Calculations with rev-vdW-DF2 in VASP 6.6.1 were performed for one candidate at a time, to identify which of 11 crystals of space group P3m1 has a lattice parameter a of 3.74 Å within 0.04 Å. The following table lists the known mean atomic mass of each candidate.

```
candidate,mean atomic mass (u)
HfC,95.3
TiSi2C3,23.3
TiW3Se3S5,83.0
Mo2SeS3,61.2
GePb6C5,114.7
Ti4Te7Se,97.0
HfPd4Te5Se5,109.1
Ge2SnC3,50.0
ZnGe2SnTe5,107.5
GeTe,100.1
Mo4Te2Se3S3,81.0
```

Within crystals of space group P3m1, earlier results link a higher mean atomic mass to a larger lattice parameter a in most cases. The candidates were chosen on this basis.

For GeTe, the first candidate, the calculated lattice parameter a is 3.97 Å. Too high. Moving to a lower mean atomic mass, the next candidate is TiW3Se3S5 (83.0 u), which yields 3.25 Å. Connecting the last two results by a straight line gives a mean atomic mass of about 94.6 u for the target. The next candidate, HfC (95.3 u), gives 3.20 Å. HfC moved the result away from the target. The mean atomic mass thus does not fully govern the outcome, and the search was continued. To raise the result, a candidate with a higher mean atomic mass was selected: Ti4Te7Se, with 97.0 u. It gives 3.71 Å. This crystal is the one sought, and the search ends after four runs.